Here we search for a band gap of 0.77 eV, within 0.10 eV, among 10 crystals that contain lanthanum. Candidates are calculated one at a time with PBE+D3(BJ) in the unnamed code. The following table shows the formation energy for all candidates, known from earlier calculations.

```
candidate          formation energy (eV/atom)
LaBiS2O (P4/nmm)                      -1.8775
LaNdTe6 (Amm2)                        -1.0729
La2I3Cl3 (Amm2)                       -2.2035
La4Te3S3 (R3m)                        -1.7542
LaTe2 (P4/nmm)                        -1.4429
LaTbTe6 (Amm2)                        -1.0397
LaBiTe2O (P4/nmm)                     -1.5640
LaY3I4O4 (I4mm)                       -2.9472
LaCeTe6 (Amm2)                        -1.0494
LaYI2O2 (Imma)                        -2.9586
```

Earlier results for crystals that contain lanthanum show that those with a higher formation energy mostly have a smaller band gap. We use this to guide the choice. We start with La2I3Cl3. Its band gap is 1.88 eV. Too high. Next is LaBiTe2O, whose formation energy is higher, at -1.5640 eV/atom. Its result is 0.52 eV. A linear estimate gives a formation energy of about -1.6816 eV/atom for the target. The nearest remaining candidate is La4Te3S3 (-1.7542 eV/atom), which gives 0.88 eV. The search ends here without a hit. The rule that guided it, combined with what we computed, points to a formation energy somewhere from -1.7542 eV/atom to -1.5640 eV/atom. There is no untried candidate in that interval, so we stop. For the record, the closest result was the one for La4Te3S3, at 0.88 eV.